## Ba3Sn2 (P4_32_12): strain along [001] under uniaxial stress required for a specified volume per atom

The volume per atom of Ba3Sn2 (P4_32_12) depends on the strain along [001] under uniaxial stress, and r2SCAN runs in VASP are used to find where it reaches 39.95 Å³, within 0.02 Å³. Only the settings -1, -0.5, 0, +0.5 and +1 % are supported for runs.

The search starts at 0 %, where the result is 40.14 Å³. The current value is too high. Since stretching a crystal usually gives it more volume, the next run uses −0.5 %, which gives 40.05 Å³. The linear estimate from the last two runs is about −1.06 %. The run at −1 %, the closest available setting, gives 39.95 Å³. This is within the tolerance of the target, and the search ends after three runs.

The complete sequence of runs, as performed, is given in the table that follows.

| strain (%) | volume per atom (Å³) |
|---|---|
| 0 | 40.14 |
| −0.5 | 40.05 |
| −1 | 39.95 |